Here the pressure is varied until the effective electron mass of RuO4 (P-43n) lies within 0.020 mₑ of 2.184 mₑ. Every run uses rev-vdW-DF2 and the program VASP. We are restricted to the settings 0, 0.5, 1 and 2 GPa, since runs are possible at these and at no others.

At 0 GPa the calculation gives 2.377 mₑ. The opening run, at an extreme setting, gave too high a value. That leaves settings on a single side. Next is 1 GPa, with a result of 2.179 mₑ. This lies within the tolerance, so we are finished after two runs.